**Search over pressure for a target volume per atom in CoRuSi2 (P4/mmm)**

This search looks for the pressure at which CoRuSi2 (P4/mmm) has a volume per atom of 11.74 Å³, within 0.03 Å³. Each run uses PW91 in SIESTA 5.4.2. Runs are available only at 0, 3, 6, 9 and 12 GPa.

The search starts at 9 GPa. The result is 11.45 Å³. So far the result is too low. Because pressure lowers the volume per atom, the search moved to 3 GPa. That run gave 11.73 Å³. No further runs are needed. The tolerance is met.